Which of 8 crystals of space group Cm that contain oxygen has an effective electron mass of 0.330 mₑ, within 0.007 mₑ? To answer this, the effective electron mass is computed for each candidate in turn, with PBE in SIESTA 5.4.2. The table below lists the band gap of each candidate as obtained in earlier calculations.

\begin{tabular}{lr}
\hline
candidate & band gap (eV) \\
\hline
Al3InO6 & 3.0 \\
LaLu5ScAlO12 & 3.8 \\
Lu2AlGaO6 & 3.0 \\
BiSb3PClO4 & 0.4 \\
YAlO3 & 3.3 \\
In2GeSnO7 & 1.2 \\
Al2Ga2SiO8 & 3.0 \\
K2BrClO6 & 3.6 \\
\hline
\end{tabular}

Among crystals of space group Cm that contain oxygen, earlier calculations indicate that those with a larger band gap generally also have a larger effective electron mass, and the selection was made on this basis.

1. The first candidate is LaLu5ScAlO12, with a calculated effective electron mass of 0.427 mₑ.
2. To lower the result, a candidate with a smaller band gap is selected: YAlO3 (3.3 eV), giving 0.411 mₑ.
3. A straight line through the last two results puts the target at a band gap of about 0.8 eV. Of the remaining candidates, In2GeSnO7 comes nearest, with 1.2 eV, and gives 0.205 mₑ.
4. The result lies below the target, so Al3InO6, whose band gap is larger at 3.0 eV, is calculated next. It yields 0.332 mₑ.

As the result lies within the tolerance, the search ended with this crystal.